At which pressure does the lattice parameter a of Si3GeO8 (Pmmm) reach 2.704 Å, within 0.001 Å? LDA calculations in SIESTA 5.4.2 answer this. The answer is limited to the computed settings, which are 0, 5, 10 and 15 GPa.

The first run, at 10 GPa, gives 2.714 Å.

So far the value is too high. It is known that pressure usually shortens the lattice parameters. Accordingly 15 GPa is tried next and yields 2.704 Å.

The result lies within the tolerance, and the search stops here.